# Selecting a crystal from crystals of space group Pmm2 that contain sulfur by its density

The task is to find, among 10 crystals of space group Pmm2 that contain sulfur, one with a density of 4.880 g/cm³ to within 0.080 g/cm³. I run MACE-MPA-0 in MACE for one candidate after another.

The table below lists the mean atomic mass of each candidate, which is already known.

```
candidate    mean atomic mass (u)
Ca2Zn2SO3                    36.4
CsAlTeS                      79.9
Zn6Te2SeS3                   68.6
ZrHfTi2S8                    51.8
VCuSeS                       56.4
CdCuSeS                      71.7
CdHgSeS                     106.0
Hf3TiS8                      70.0
LaNbPb2S2O4                  77.4
Mg2ZnHgTe3S                  91.2
```

I choose the next candidate using a trend seen earlier for crystals of space group Pmm2 that contain sulfur: where the mean atomic mass is higher, the density is mostly higher as well.

I start with VCuSeS, which gives 4.580 g/cm³. Since this falls short, the next candidate should have a higher mean atomic mass. I choose Hf3TiS8, at 70.0 u, and get 4.473 g/cm³. The result for Hf3TiS8 moved away from the target, against the rule of thumb, so the mean atomic mass is not all that counts. I continue the search. Since the result is below the target, I picked CsAlTeS, whose mean atomic mass is higher, at 79.9 u. It came out at 3.619 g/cm³. The rule of thumb fails for CsAlTeS: its result is further from the target. So the mean atomic mass does not settle it, and I keep searching. To bring the value up, the next candidate needs a higher mean atomic mass. That is CdHgSeS, with 106.0 u, which gives 6.146 g/cm³. A linear estimate from the last two results gives a mean atomic mass of roughly 92.9 u. The closest remaining candidate is Mg2ZnHgTe3S (91.2 u), which yields 4.856 g/cm³. The result lies within the tolerance, so this crystal is the one sought.